Which of the films with (100) faces has the ionisation energy we want?

The search here runs through 14 films with (100) faces, looking for an ionisation energy of 9.539 eV within 0.200 eV. Each candidate is calculated in turn with HSE06@PBE, using GPAW 26.7.0. These values rest on structures that had already been relaxed with a different method, PBEsol.

The table below lists the band gap of each candidate, taken from earlier calculations.

\begin{tabular}{lrrr}
\hline
candidate & crystal structure & film & band gap (eV) \\
\hline
HfO2(100) & rutile & 9.6 Å & 6.112 \\
HfSnO4(100) & Cmmm & 13.6 Å & 3.150 \\
PbBrF(100) & P4/nmm & 8.3 Å & 4.302 \\
RbNaLi2O2(100) & Pmn2\_1 & 6.9 Å & 2.810 \\
CdHgS2(100) & Pmn2\_1 & 6.2 Å & 2.533 \\
Al2B3N5(100) & C2 & 12.5 Å & 4.965 \\
GeO2(100) & Pbcn & 4.3 Å & 3.724 \\
IrSbTe(100) & Pca2\_1 & 12.8 Å & 0.618 \\
ZnCl2(100) & Pna2\_1 & 9.6 Å & 4.764 \\
KNa2H3S3(100) & – & 11 Å, K at the surface & 3.897 \\
CsCNO(100) & Pnma & 11.7 Å & 5.662 \\
CaCdF4(100) & C2/m & 12.5 Å & 6.489 \\
Ga3As2P(100) & I-4m2 & 4.0 Å & 2.261 \\
Ba2ZrS4(100) & I4/mmm & 7.4 Å & 2.018 \\
\hline
\end{tabular}

Among films with (100) faces, a larger band gap has mostly gone together with a higher ionisation energy in earlier results, and that pattern guides the search.

The first candidate is HfSnO4(100), and its ionisation energy comes out as 8.774 eV. To bring the value up, a crystal with a larger band gap is chosen: KNa2H3S3(100), at 3.897 eV. It gives 4.800 eV. Against expectation, KNa2H3S3(100) lands further from the target. Clearly band gap alone does not decide the outcome, and the search continues. To bring the value up, a crystal with a larger band gap is chosen: CaCdF4(100), at 6.489 eV. It gives 9.700 eV. That matches the target of 9.539 eV, so this crystal is the one sought.